The question is at which biaxial strain in the (001) plane the strain normal to the plane of Ga2CuAgSe4 (I-4) comes to 2.682 % to within 0.300 %. It is answered by calculations with SevenNet-l3i5 in SevenNet. Calculations can be carried out at the following settings only: -2, -1, +1 and +2 %.

The first run is made at +2 % and gives -2.686 %. The current result is too low. It is known that a crystal that is stretched in a plane usually gets thinner across it, so the search moves to +1 %, where the value is -1.338 %.

Estimate (straight line through the last two runs): about -2.0 %. Next run at -2 %, nearest available. Result: 2.636 %. With this result inside the tolerance, the search is concluded.